Using optB88-vdW in CP2K 2026.2, we calculate the elastic constant C11 of candidates from a set of 11 crystals that contain tellurium, one at a time, until one lies within 3.00 GPa of 60.21 GPa. For each candidate, the volume per atom is known from previous calculations:

| candidate | structure | volume per atom (Å³) |
|---|---|---|
| ReTeS | P6_3mc | 21.6 |
| WMo3Te8 | P-6m2 | 27.3 |
| LaTlTe2 | R-3m | 38.7 |
| PdTe | NiAs type | 22.9 |
| ZrSiTe | P4/nmm | 23.2 |
| WMoTe4 | P-6m2 | 27.3 |
| ReTeS | R3m | 21.6 |
| GeSb2Te2S2 | R3m | 28.1 |
| InCuTe2 | I-42d | 31.9 |
| KLaTe2 | R-3m | 38.9 |
| BiSbTeSe2 | R3m | 31.3 |

Earlier results for crystals that contain tellurium show that those with a larger volume per atom mostly have a lower elastic constant C11. We use this to guide the choice.

First we calculate WMoTe4 and get 119.38 GPa. That is too high, so we move to a crystal with a larger volume per atom: LaTlTe2, at 38.7 Å³. It gives 54.55 GPa. The value is below the target, so we go to a smaller volume per atom. BiSbTeSe2, with 31.3 Å³, gives 74.13 GPa. To bring the result down, we choose InCuTe2, whose volume per atom of 31.9 Å³ is larger. Its result is 58.38 GPa. We found it: InCuTe2 comes out at 58.38 GPa, within tolerance, after four runs.